**Choosing the share of O replaced by N for a desired lattice parameter a in Ga2O3 (C2/m)**

At which share of O replaced by N does the lattice parameter a of Ga2O3 (C2/m) come to 12.281 Å, within 0.003 Å? This is determined here with PBEsol calculations carried out in VASP 6.6.1. Only the settings 0, 5.56, 8.33 and 16.67 % are available for the runs.

The initial run is made at 8.33 % and gives 12.327 Å. The result so far is too high, but with only one point the direction of change is not yet known. A second run at 5.56 % gives 12.315 Å. Since the target has not yet been reached but the direction is correct, the next calculation goes further, to 0 %, and gives 12.282 Å. This result lies close enough to the target, so no further runs are needed.